ZrHf2NbO8 (Amm2): setting the volume per atom by changing the biaxial strain in the (010) plane

At which biaxial strain in the (010) plane does the volume per atom of ZrHf2NbO8 (Amm2) reach 10.82 Å³, within 0.01 Å³? Calculations with PBEsol in VASP answer this. Only the values -0.5, 0, +0.5 and +1 % can be sampled in the calculations.

The first run, at +1 %, gives 10.88 Å³. The value so far is too high. We know that stretching a crystal usually gives it more volume. The next run therefore used +0.5 %. It gave 10.82 Å³. This result lies close enough to the target of 10.82 Å³. The search stops after two runs.